This search looks for the pressure that gives BaHgF4 (R-3m) a volume per atom of 16.4 Å³, to within 0.1 Å³. Each run is a PBEsol calculation in VASP. Calculations are available only at 0, 2, 4 and 8 GPa.

A first calculation at 0 GPa yields 16.9 Å³. The last result was too high. In general, pressure lowers the volume per atom. This led to 2 GPa as the next setting, with a result of 16.5 Å³. This is within the tolerance, and the search ended.